The target is a maximum gap near the Fermi level of 0.6 eV ± 0.1 eV. Among 9 antimony-doped crystals, candidates are calculated one by one using LDA (VASP 6.6.1).

For each candidate, the change in volume per atom is available from earlier calculations and is given in the table below.

```
candidate   crystal structure                                                               defect  change in volume (%)
SiGeO4                P-42_1m                                           Sb-doped, cell of 24 atoms                 5.743
Si2GeSn3N8                 Pm                                           Sb-doped, cell of 28 atoms                 4.054
Si2GeN4                   R3m                                           Sb-doped, cell of 28 atoms                 3.891
SiC               zinc blende                                           Sb-doped, cell of 54 atoms                 1.563
MgZnO2                   P3m1                                           Sb-doped, cell of 36 atoms                 3.583
AlGa4As3P2                R3m                                           Sb-doped, cell of 30 atoms                 1.667
Li3Bi                P6_3/mmc                                           Sb-doped, cell of 24 atoms                −1.163
SrLi2GeS4               I-42m  Sb-doped, +0.8% biaxial strain in the (001) plane, cell of 32 atoms                 1.489
MgZnSi2O6                  R3                                           Sb-doped, cell of 40 atoms                 4.159
```

Earlier results for antimony-doped crystals show that a larger change in volume per atom mostly accompanies a larger maximum gap near the Fermi level. This trend guides the choice of candidates. For Sb-doped SiGeO4, the first candidate, the calculated maximum gap near the Fermi level is 2.0 eV. Since the result is too high, the next candidate has a smaller change in volume per atom. Sb-doped AlGa4As3P2, with 1.667 %, gives 0.6 eV. Sb-doped AlGa4As3P2 meets the target with 0.6 eV (target 0.6 eV), after two runs.